For ThSn3 (Cu3Au type), the task is to find the biaxial strain in the (001) plane at which the volume per atom comes to 26.708 Å³, give or take 0.020 Å³. The runs were done with r2SCAN in VASP 6.6.1. Since the calculations can only be done at -3, -2, -1 and 0 %, the question really comes down to which of these settings gets closest.

Starting at −2 %, the value is 26.490 Å³. The current result is too low, and stretching a crystal usually gives it more volume. Putting those two together, the next setting to try was 0 %. It gave 26.696 Å³. Since this is within the tolerance, the search is finished, with two runs in total.